### AlBPN (P3m1): minimum direct gap against thickness of a film with (11-20) faces

We search for the thickness of a film with (11-20) faces that brings the minimum direct gap of AlBPN (P3m1) to 2.00 eV. The tolerance is 0.02 eV. All runs use MS2 in VASP. The geometries used here were relaxed with r2SCAN first. Calculations can be done for 6.3, 7.9, 9.5 and 11.1 Å and for no other setting.

The search begins with a run at 7.9 Å, which gives 2.10 eV.

Too high so far. To find the direction, we try 9.5 Å. The result is 1.99 eV. The tolerance is met, so the search ends. It took two runs in total.